The aim is to find the biaxial strain in the (0001) plane at which the mean nearest-neighbour distance of GaPb3 (P6_3/mmc) reaches 3.3500 Å, to within 0.0060 Å. Calculations with SCAN in VASP 6.6.1 are used for this. Runs can be performed only at 0, +1, +2 and +3 %.

First run: 3.3341 Å at 0 %.

+2 % is chosen next because the value is too low and stretching a crystal usually moves its atoms apart. It gives 3.3895 Å.

From the last two runs, a linear estimate places the target at roughly +0.6 %. The run at +1 %, the nearest setting, yields 3.3640 Å.

Between 0 % and +1 % the result crosses 3.3500 Å, but no available setting gets close enough. The nearer of the two is +1 % (3.3640 Å). A straight-line estimate places the target at about +0.5 %.

The table below gives every run, in chronological order.

| strain (%) | mean nearest-neighbour distance (Å) |
|---|---|
| 0 | 3.3341 |
| 2 | 3.3895 |
| 1 | 3.3640 |